**Searching crystals of space group C2 for a target volume per atom**

The goal is a volume per atom of 20.286 Å³, within 0.500 Å³, found among 10 crystals of space group C2. The volume per atom of each candidate is calculated in turn with MACE-MPA-0+D3(BJ) in MACE 0.3.16. The mean atomic mass of every candidate is already known and listed below.

| candidate | mean atomic mass (u) |
|---|---|
| HfSi2O6 | 37 |
| Hf3Si3N8 | 52 |
| NaSbP2Se6 | 68 |
| ZrHf2Ti2S10 | 58 |
| Rb2Ag2SiGeO6 | 49 |
| Zn2Sn2As3P | 78 |
| LaYTa2O8 | 60 |
| AlGaCu2Te2Se2 | 80 |
| Hg2GeSnAs2P2 | 101 |
| Si3SnO8 | 28 |

The choice is guided by earlier results for crystals of space group C2. There, crystals with a higher mean atomic mass mostly had a larger volume per atom.

First up is HfSi2O6, with a volume per atom of 15.399 Å³. The last result sits below the target. Next comes ZrHf2Ti2S10, with its higher mean atomic mass of 58 u, and it gives 20.631 Å³. Found it after two runs. The search ends.